Calculations with PBEsol in Quantum ESPRESSO were run to find the pressure that brings the linear thermal expansion coefficient at 300 K of CsBr (CsCl type) to 40.74 ×10⁻⁶/K, within 4.00 ×10⁻⁶/K. At present, runs can be set up at 0, 2, 4 and 8 GPa only.

A first run at 0 GPa results in 49.95 ×10⁻⁶/K.

A value that is too high, from a first run at an extreme setting, leaves settings on one side only. Next in line was 4 GPa, which gave 20.78 ×10⁻⁶/K.

From a linear estimate through the last two runs, the target lies at about 1.3 GPa. The closest setting, 2 GPa, gives 28.88 ×10⁻⁶/K.

Here no available setting meets the tolerance. The target of 40.74 ×10⁻⁶/K falls between the results for the adjacent settings 0 GPa and 2 GPa. The closest result is 49.95 ×10⁻⁶/K, from 0 GPa. On a straight line between the two, the target would lie at about 0.9 GPa.